Finding a crystal with a set density among crystals of space group P-6m2

Which of 14 crystals of space group P-6m2 has a density of 4.47 g/cm³, within 0.30 g/cm³? To answer this, the density was calculated one candidate at a time using MACE-MPA-0 in MACE 0.3.16. The following table gives the mean atomic mass of each candidate, which was known before the search.

```
candidate	mean atomic mass (u)
KCaCO3F	23
BaSrTi2Te6	109
Cs6CuAgO2	100
BaPtGe	135
NiPd2IrGe2	102
HfTaNb2C4	74
HfCo6Si3Ge3	64
NdAuIrSi3	103
V2SiS2N2	32
Sc5GaN6	32
ErCo4Si	72
ScCo4Si	51
ZnCuO2	40
Ta6AlSiC4	99
```

Earlier results for crystals of space group P-6m2 show that those with a higher mean atomic mass mostly also have a higher density, and this trend was used to guide the choice of candidates.

The first candidate is ZnCuO2, whose density comes out as 5.87 g/cm³.

This is too high, so the next candidate should have a lower mean atomic mass: KCaCO3F, with a mean atomic mass of 23 u, which gives 2.51 g/cm³.

Since the result is too low, I chose a crystal with a higher mean atomic mass next, namely V2SiS2N2 (32 u), and it gives 4.50 g/cm³.

As this falls within the allowed deviation from 4.47 g/cm³, this crystal is the one that was sought, and the search stopped here.